At which share of Al replaced by Ga does the density of AlN (wurtzite) come to 6.1 g/cm³, within 0.1 g/cm³? The question was answered with PBEsol calculations carried out in the unnamed plane-wave code. Runs are available at 0, 33.3, 66.7, 83.3 and 100 % and at no other settings, which means the setting in question can only be one of these.

The search begins at 33.3 %, where the result is 4.3 g/cm³. Since the value is too low and one run cannot indicate the direction, a second calculation is carried out at 0 %, with a result of 3.3 g/cm³. A straight line through the last two runs reaches the target at about 93 %, so the nearest available setting, 100 %, is taken next and gives 6.1 g/cm³. This lies within the tolerance, so the search ends here after three runs.